## Searching crystals with the half-Heusler structure for a chosen bulk modulus

The question here is which of 10 crystals with the half-Heusler structure has a bulk modulus of 46.2 GPa, within 4.0 GPa. The bulk modulus is calculated one candidate at a time with MACE-MPA-0 in MACE. For each candidate, the volume per atom has been calculated before, and the values are given in the table below.

| candidate | volume per atom (Å³) |
|---|---|
| LiAlGe | 17.9 |
| ScPdSb | 21.5 |
| ScPtSb | 21.6 |
| LiInSn | 25.8 |
| LiTbSn | 24.1 |
| TiCoBi | 18.2 |
| LiTbPb | 24.6 |
| LiZnP | 15.9 |
| HfNiSi | 16.0 |
| ScNiSb | 19.0 |

For crystals with the half-Heusler structure, previous calculations suggest that a larger volume per atom usually goes together with a smaller value of the bulk modulus. The search made use of this trend. The first calculation is for ScNiSb and gives 119.5 GPa. The result lies above the target, so LiTbPb is tried next, as its volume per atom is larger (24.6 Å³). It gives 47.2 GPa. This is within the tolerance of the target, so this crystal is the one that was looked for.